Sought is a crystal among 9 crystals that contain niobium whose density is 6.907 g/cm³ (within 0.200 g/cm³). Candidates are calculated one after the other with MACE-MPA-0, using MACE 0.3.16.

Known values of mean atomic mass for all candidates are given in the following table.

| candidate | mean atomic mass (u) |
|---|---|
| Nb2AgRu (P4/mmm) | 98.7 |
| NbCo6Si6 (P6/mmm) | 47.3 |
| Ba2NbPbO6 (P4/mmm) | 67.1 |
| Zr4NbN5 (R-3m) | 52.8 |
| ZrNbO4 (C2/m) | 41.4 |
| ZrHfNb2O8 (P422) | 48.6 |
| TaNb3Se8 (P2/m) | 91.0 |
| RbKNb2O6 (Pma2) | 40.6 |
| HfTaNbRu3 (P4mm) | 125.9 |

Previous calculations on crystals that contain niobium mostly show a higher density for those with a higher mean atomic mass. The search was guided accordingly.

First, ZrNbO4 is tried, giving 4.928 g/cm³. The value lies below the target, and a candidate with a higher mean atomic mass is taken: Ba2NbPbO6 (67.1 u), which gives 6.883 g/cm³. This crystal matches the target of 6.907 g/cm³ within the tolerance and is taken as the result of the search.